At what strain along [100] under uniaxial stress does the density of Hf5TiN6 (P4/mmm) reach 12.682 g/cm³, to within 0.010 g/cm³? We answer this with PET-OMAD-S calculations in UPET. Calculations are available only at -2, -1, 0, +1 and +2 %, so the answer has to be one of these settings.

The first run, at 0 %, gives 12.789 g/cm³. +1 % is the next choice: the value is too high, and stretching a crystal usually lowers its density. It yields 12.732 g/cm³.

From a straight line through the two latest points, the target should lie at roughly +1.9 %. A run at +2 %, the nearest setting to this, yields 12.678 g/cm³. This is within the tolerance, so the search ends here.